Which of 10 films with (100) faces has a net spin moment per atom of 1.5 μB, within 0.1 μB? The net spin moment per atom is calculated with r2SCAN in the unnamed plane-wave code, one candidate at a time. Before these calculations, the structures had been relaxed with PBEsol.

Earlier calculations give the density of states near the Fermi level of each candidate, as listed in the table below.

| candidate | crystal structure | film | DOS within 0.2 eV of the Fermi level (states/eV per atom) |
|---|---|---|---|
| Th2Co3NiAs4(100) | – | 8 Å, Ni at the surface | 0.498 |
| Sr2HfRuO6(100) | I4/m | 11.2 Å | 0.154 |
| YMnSi(100) | P4/nmm | 9.7 Å | 0.633 |
| VWO4(100) | Cmmm | 6.6 Å | 0.339 |
| CoRh(100) | – | 8 Å, Co at the surface | 0.912 |
| FeCoNi(100) | I4mm | 6.1 Å | 0.756 |
| CaRuO3(100) | Pnma | 8.3 Å | 0.201 |
| NaMnP(100) | P4/nmm | 7.4 Å | 0.451 |
| ScVSn2(100) | Pmn2_1 | 4.2 Å | 0.714 |
| CoNiCu(100) | I4mm | 6.2 Å | 0.798 |

For films with (100) faces, earlier results show that density of states near the Fermi level and net spin moment per atom mostly rise together: a higher density of states near the Fermi level usually means a larger net spin moment per atom. The choice follows from this.

1. First, NaMnP(100) is calculated. The result is 0.9 μB.
2. Since the value is too low, we choose ScVSn2(100), whose density of states near the Fermi level is higher, at 0.714 states/eV per atom. Its result is 0.8 μB.
3. With ScVSn2(100), the value moved away from the target instead of towards it. This shows that the density of states near the Fermi level does not settle the matter alone, and the search continues. To bring the value up, we pick a crystal whose density of states near the Fermi level is higher: CoRh(100), at 0.912 states/eV per atom. The result is 1.5 μB.

This crystal meets the target of 1.5 μB within the tolerance, so it is the one we wanted.